We want the share of Si replaced by Ge at which CoSi2 (fluorite) has a lattice parameter a of 5.48 Å, to within 0.01 Å. To find it we run SOGGA11 in VASP at several settings. Runs are possible only at 0, 25, 75 and 100 %.

We start at 100 % and get 5.70 Å. Because the first run already used an extreme setting and its value was too high, the search can only move in one direction. We tried 25 % next, which gives 5.48 Å. That is close enough to 5.48 Å to count, so the search ends after two runs.